**Searching among single layers that contain bromine for a target in-plane Young's modulus**

Here the search runs over 13 single layers that contain bromine, seeking an in-plane Young's modulus of 63.92 N/m within 2.00 N/m. We compute one candidate at a time, with PBEsol in GPAW. Earlier calculations give the following values of mean nearest-neighbour distance for the candidates.

```json
[
  {"candidate": "ZnSnBr6", "mean nearest-neighbour distance (Å)": 2.602},
  {"candidate": "SrIBr", "mean nearest-neighbour distance (Å)": 3.118},
  {"candidate": "SnIBr", "mean nearest-neighbour distance (Å)": 3.039},
  {"candidate": "GeSnPBr", "mean nearest-neighbour distance (Å)": 2.575},
  {"candidate": "ZnGeBr6", "mean nearest-neighbour distance (Å)": 2.504},
  {"candidate": "CuBr", "mean nearest-neighbour distance (Å)": 2.453},
  {"candidate": "NaSbBr4", "mean nearest-neighbour distance (Å)": 2.813},
  {"candidate": "YBrO", "mean nearest-neighbour distance (Å)": 2.517},
  {"candidate": "MgBr2", "mean nearest-neighbour distance (Å)": 2.668},
  {"candidate": "NiBrCl", "mean nearest-neighbour distance (Å)": 2.414},
  {"candidate": "PbBr2", "mean nearest-neighbour distance (Å)": 3.025},
  {"candidate": "ZnSiBr6", "mean nearest-neighbour distance (Å)": 2.433},
  {"candidate": "NiBr2", "mean nearest-neighbour distance (Å)": 2.501}
]
```

Earlier results for single layers that contain bromine show that those with a larger mean nearest-neighbour distance mostly have a lower in-plane Young's modulus. This guides the choice of the next candidate.

We calculate YBrO first and obtain 111.70 N/m.

The value exceeds the target, so we turn to a crystal with a larger mean nearest-neighbour distance. For PbBr2, at 3.025 Å, the result is 14.12 N/m.

Fitting a straight line to the last two results gives a mean nearest-neighbour distance of about 2.766 Å for the target. The best match left is NaSbBr4, with 2.813 Å, and it gives 14.38 N/m.

To bring the value up, we pick GeSnPBr, whose mean nearest-neighbour distance of 2.575 Å is smaller. This yields 64.20 N/m.

This is the crystal we were looking for, and the search ends here.